# Matching a target effective hole mass within crystals that contain sulfur

The search covers 12 crystals that contain sulfur. The goal is an effective hole mass of 0.223 mₑ within 0.040 mₑ, calculated for each candidate in turn with r2SCAN in VASP. Previous calculations supply the minimum direct gap of all candidates, listed below.

| candidate | structure | minimum direct gap (eV) |
|---|---|---|
| Lu2SO2 | P-3m1 | 3.61 |
| MgCd2HgS4 | P3m1 | 1.18 |
| Ge2TeS | Cm | 0.76 |
| MgCd3Se2S2 | R3m | 1.36 |
| MgCd7Se2S6 | P3m1 | 1.28 |
| AlCdPS | R3m | 2.35 |
| Cd7Se3S4 | R3m | 1.08 |
| La3AgSiS7 | P6_3 | 2.40 |
| ZnIn4P4S | R3m | 0.99 |
| Al2Se2S | Cm | 1.80 |
| Zn3TeSeS | Imm2 | 1.61 |
| Ge2SnS2O4 | P1 | 2.29 |

We pick candidates with a simple rule that holds for crystals that contain sulfur: a larger minimum direct gap usually comes with a larger effective hole mass.

1. The search begins with MgCd3Se2S2. The calculation yields an effective hole mass of 0.382 mₑ.
2. Too high, so you choose MgCd2HgS4, whose minimum direct gap is smaller at 1.18 eV. The calculation gives 0.371 mₑ.
3. Since the value exceeds the target, ZnIn4P4S comes next, with a smaller minimum direct gap of 0.99 eV. It gives 0.228 mₑ.

The value is close enough to 0.223 mₑ, so this crystal is the answer.